The question addressed here is which pressure yields a lattice parameter a of 5.6331 Å for ZnCd3S4 (P-43m), within 0.0070 Å. It is answered by PET-MAD-S 1.6 calculations in UPET 0.3.1. The settings accessible to the calculations are restricted to 0, 1.5, 3, 4.5 and 6 GPa.

The search is started at 0 GPa, which yields 5.7494 Å. It is known that pressure usually shortens the lattice parameters. With the value so far too high, 3 GPa was therefore calculated next, giving 5.6678 Å. A linear estimate from the last two runs places the target at about 4.3 GPa. The calculation is therefore performed at 4.5 GPa, the closest available setting, and yields 5.6322 Å. Since the deviation from 5.6331 Å is within the tolerance, this setting was accepted and the search was terminated after three runs.